**The pressure at which Rh (fcc) reaches a target density**

For Rh (fcc), we search for the pressure that brings the density to 12.468 g/cm³. A result within 0.030 g/cm³ counts as a match. The method is MEAM, and the program is LAMMPS 22 Jul 2025. Only the following settings are possible for the runs: 0, 5, 10 and 15 GPa.

The first result, at 10 GPa, is 12.889 g/cm³. The result was too high, so the setting had to change. From physics, pressure raises the density. This points to 5 GPa, which gave 12.680 g/cm³. A straight line through the last two runs reaches the target at about -0.1 GPa. The nearest setting we can use is 0 GPa. It gives 12.457 g/cm³. This is within the tolerance, and the search is finished.